Finding the pressure at which CeRuPO (P4/nmm) reaches a given mean nearest-neighbour distance

I looked for the pressure at which the mean nearest-neighbour distance of CeRuPO (P4/nmm) comes to 2.291 Å, within 0.002 Å, using LDA in VASP. Settings other than 0, 5, 10, 15 and 20 GPa cannot be run.

The first run, at 0 GPa, gives 2.303 Å. The value so far is too high. Since pressure usually brings the atoms closer together, the next run was 5 GPa, which gave 2.290 Å. The result is within the tolerance. The search is finished after two runs. An interpolation between the runs places exactly 2.291 Å at about 4.62 GPa.